For Zr3Cu4Pb2 (P-62m), the share of Cu replaced by Au required to bring the lattice parameter a to 6.766 Å, within 0.007 Å, was established by a series of optB88-vdW calculations with SIESTA. The search is limited to the values 0, 25, 50 and 75 %, at which calculations can be performed.

A value of 7.008 Å resulted from the initial run at 50 %. As the result exceeded the target and one run does not indicate the direction, a second calculation was performed at 0 %, yielding 6.747 Å. As the results at 0 % and 50 % enclose the target, the next calculation was carried out at 25 %, which gave 6.765 Å. The search was completed after three runs, the setting 25 % giving 6.765 Å, which satisfies the target. Interpolation between the runs places a value of exactly 6.766 Å at about 25.1 %.